Calculations with r2SCAN in the unnamed plane-wave code are used to find out at which shear strain between [1-100] and [11-20] the mean nearest-neighbour distance of NaLuS2 (R-3m) equals 2.7268 Å, to within 0.0020 Å. The set of settings for which runs can be carried out is fixed to 0, +1.2, +2.4 and +3.6 %.

The starting point is +2.4 %, and the result there is 2.7230 Å. That is lower than needed. To find out which way to go, a second run is made at +1.2 %, with the result 2.7310 Å. At this point the search stops with no match. The results for +1.2 % and +2.4 % enclose the target of 2.7268 Å, but both lie outside the tolerance, and no setting exists between them. The closest result belongs to +2.4 %, which gives 2.7230 Å. A straight line through the two results meets the target at about +1.8 %.